The aim is a density of 5.477 g/cm³ for CdTe (wurtzite), within 0.010 g/cm³. The biaxial strain in the (0001) plane required is searched for with PET-OMat-S in UPET. Calculations are available for 0, +1, +2 and +3 % only.

The search is started at +3 %, which gives 5.274 g/cm³. The result is too low, and stretching a crystal usually lowers its density. The next setting is therefore +2 %, for which 5.338 g/cm³ is obtained. A linear estimate from the last two runs places the target at about -0.2 %, so the nearest available setting, 0 %, is used. It gives 5.479 g/cm³. The target of 5.477 g/cm³ is met within the tolerance, and the search is stopped.